To determine the biaxial strain in the (001) plane that gives VMn (CsCl type) a density of 7.700 g/cm³ (within 0.020 g/cm³), I performed calculations with PBEsol in VASP. Calculations are available only at the following settings: -3, -2, -1 and 0 %.

A first calculation at −3 % yields 8.044 g/cm³.
The search has so far produced a value that is too high. As stretching a crystal usually lowers its density, the setting to try next is −1 %. Its result is 7.815 g/cm³.
The straight line through the previous two results meets the target near 0.0 %. I chose 0 % as the closest setting and obtained 7.698 g/cm³.
The result falls within the tolerance, and three runs were enough to reach it.